This search targets a shear modulus of 231.17 GPa, within 5.00 GPa, among 9 crystals that contain vanadium. Each candidate is calculated separately with PET-OMat-S in UPET.

Previous calculations provide the following values of volume per atom for the candidates:

```
candidate	structure	volume per atom (Å³)
TaVMoC2	R3m	11.556
ScVC2	R-3m	10.555
V6AlSiC4	P-6m2	10.834
Li6VBr2Cl6	Fm-3m	19.559
NbVN2	P3m1	12.183
Na2VF6	P-31m	13.411
TaVCN	P-6	10.760
VB2	P6/mmm	7.862
VMn3Fe4Co4Si4	P-43m	11.077
```

The choice of the next candidate follows a trend seen in earlier results for crystals that contain vanadium: a larger volume per atom mostly accompanies a lower shear modulus. For ScVC2, the first candidate, the shear modulus comes out as 152.74 GPa. The value is too low. Next comes VB2, with a smaller volume per atom of 7.862 Å³, giving 232.61 GPa. This crystal meets the target of 231.17 GPa within the tolerance, so the search stops here.